The question addressed is which of 11 crystals that contain arsenic reaches a band gap of 3.025 eV, within 0.070 eV. The band gap is obtained candidate by candidate from r2SCAN calculations in VASP 6.6.1. The candidates are listed below together with their mean atomic mass, which is known beforehand.

| candidate | mean atomic mass (u) |
|---|---|
| AlInAs2 (R3m) | 72.9 |
| Ga4BiSbAsP (Cm) | 89.4 |
| GaIn4As5 (Cm) | 90.4 |
| Zn2AsHO5 (P-1) | 31.9 |
| Al2BAs3 (I-4m2) | 48.3 |
| Al3AsP2 (I-4m2) | 36.3 |
| CdSnAs2 (I-42d) | 95.2 |
| MgGa2SiAs4 (I-42m) | 61.4 |
| Ga2InAs3 (Cmc2_1) | 79.8 |
| AlAs (Pa-3) | 51.0 |
| MgGeAsP (P-4) | 50.7 |

Earlier results for crystals that contain arsenic show that those with a higher mean atomic mass mostly have a smaller band gap. This guides the choice of candidates. The first calculation, for Al3AsP2, gives 1.825 eV. The value is below the target. A lower mean atomic mass is therefore sought, and Zn2AsHO5 (31.9 u) is calculated next, giving 3.053 eV. The search among the crystals is therefore complete, with this crystal meeting the target of 3.025 eV.